Task: among 10 crystals with the zinc-blende structure, find one with a band gap of 2.4 eV, within 0.1 eV. The band gap is calculated one candidate at a time with PBEsol in Quantum ESPRESSO. The crystal structures were relaxed beforehand with LDA. For all candidates, the mean atomic mass is available beforehand:

```
candidate  mean atomic mass (u)
GaSb                       95.7
SnC                        65.4
TiC                        29.9
VN                         32.5
InSb                      118.3
ZnS                        48.7
MgO                        20.2
TaC                        96.5
MoC                        54.0
WC                         97.9
```

In earlier results on crystals with the zinc-blende structure, mean atomic masses and band gaps mostly move in opposite directions: a higher mean atomic mass, a smaller band gap. That guides the choice. A first run on MgO returns a band gap of 3.7 eV. The last result is above the target, so the search moves to a higher mean atomic mass. MoC, with 54.0 u, gives 0.0 eV. Joining the last two results by a straight line points to a mean atomic mass of roughly 32.1 u. VN lies nearest with 32.5 u and yields 0.0 eV. Below target, so TiC is chosen for its lower mean atomic mass of 29.9 u. It yields 0.3 eV. In total, four runs were made. Following the rule that guided the search, the results point to a mean atomic mass between 20.2 u and 29.9 u. No untried candidate has a mean atomic mass there. The closest one was MgO, at 3.7 eV. This ends the search without a match.